The aim is to find the biaxial strain in the (0001) plane at which the minimum direct gap of ZnS (wurtzite) reaches 4.142 eV, within 0.008 eV. Calculations with PBE0@PBE in GPAW 26.7.0 answer this. All calculations start from structures that r2SCAN had already relaxed. Calculations could be carried out at -1, 0, +1 and +2 % and at no other settings.

At 0 %, the calculation yields 4.123 eV. This undershoots the target. To learn which way to move, we try +1 %. The result is 4.089 eV. By a linear estimate, the target lies at roughly -0.6 %. The run is made at -1 %, the nearest available setting. It returns 4.142 eV. The result falls within the tolerance. In total, the search took three runs.

Each run mentioned so far appears in the table below. Rows follow the order in which the runs were made.

| strain (%) | minimum direct gap (eV) |
|---|---|
| 0 | 4.123 |
| 1 | 4.089 |
| -1 | 4.142 |